Adjustment of the density of NbW3S8 (Pmm2) by variation of the strain along [001] under uniaxial stress

Sought is the strain along [001] under uniaxial stress at which NbW3S8 (Pmm2) has a density of 7.013 g/cm³ (within 0.010 g/cm³). Calculations with PBE+D3(BJ) in VASP are used for this. Runs can be performed at the following settings only: -2.4, -1.2, 0, +1.2 and +2.4 %.

A first run at -1.2 % gives 7.132 g/cm³.

It is known that stretching a crystal usually lowers its density. With the current value too high, the search was therefore moved to 0 %, which gave 7.074 g/cm³.

About +1.3 % is obtained as a linear estimate from the last two runs. +1.2 % is the nearest setting available, and 7.015 g/cm³ is found there.

With this, the target of 7.013 g/cm³ is met within the tolerance, and the search is ended.